We search 11 crystals of space group P3m1 for a lattice parameter a of 3.3284 Å, with a tolerance of 0.0400 Å. Candidates are calculated one by one using PBE+D3(BJ) in VASP. The mean atomic mass of every candidate is already known and is listed below.

```
candidate    mean atomic mass (u)
SnPF                           56
NaInI4                        108
Ti3MoSeS7                      45
Ga8Te3Se3S2                    78
Ga2Tl2SeS3                     90
Al3In3As2N4                    53
Nb4Se3S5                       64
ZrReTeS3                       84
Ga7InSe7S                      74
AlIn2Te2S2                     82
TaSn2SeS5                      73
```

For crystals of space group P3m1, earlier results link a higher mean atomic mass to a larger lattice parameter a in most cases. The choice of candidates follows this rule.

Starting with Ti3MoSeS7, we get 3.2749 Å. We need a higher value and therefore a higher mean atomic mass. The next candidate, Al3In3As2N4 (53 u), yields 3.1656 Å. With Al3In3As2N4 the result got worse, contrary to the rule of thumb. This shows that the mean atomic mass is only a rough guide. We continue. Since the value is below the target, the next choice is Nb4Se3S5, whose mean atomic mass is higher at 64 u. The result is 3.3454 Å. This crystal is the one that was looked for, and the search ends.